To find which of 9 crystals that contain gallium has a bulk modulus of 53.91 GPa within 4.00 GPa, I calculated the bulk modulus for one candidate at a time with PET-MAD-S 1.6 in UPET 0.3.1. Earlier calculations give the following volumes per atom for the candidates:

\begin{tabular}{lr}
\hline
candidate & volume per atom (Å³) \\
\hline
GaIn4Sb3P2 (Cm) & 29.71 \\
YAlGa2N4 (Cm) & 12.73 \\
AlGaInH9 (P3m1) & 11.35 \\
GaIn4Sb5 (Cm) & 33.70 \\
Ga2InSbP2 (Imm2) & 24.44 \\
Ga2CS (R-3m) & 13.06 \\
LuGaO3 (R3) & 11.88 \\
Al2GaBAs4 (P3m1) & 20.59 \\
Ga3In2P5 (Cm) & 22.29 \\
\hline
\end{tabular}

Among crystals that contain gallium, a larger volume per atom has mostly gone together with a lower bulk modulus in earlier results, and we can use that to pick candidates.

Starting with Ga2InSbP2, the result is 62.13 GPa. That is too high, so the next candidate should have a larger volume per atom: GaIn4Sb3P2, with 29.71 Å³. It gives 50.63 GPa. So this crystal is the one, found after two runs.